The strain along [001] under uniaxial stress required for SrCaZrTiO6 (P-42c) to have a mean nearest-neighbour distance of 2.0776 Å, within a tolerance of 0.0009 Å, is found through a series of PET-OMAD-S calculations in UPET 0.3.1. Calculations are available only at the settings -1, 0, +1 and +2 %.

Starting at 0 %, the calculation returns 2.0832 Å.

Physical reasoning fixes the next step. The present value is too high, and stretching a crystal usually moves its atoms apart, so the search continues with −1 %, giving 2.0774 Å.

With the result inside the tolerance, the search is complete after two runs.

Interpolation between the runs places a value of exactly 2.0776 Å at about −0.97 %.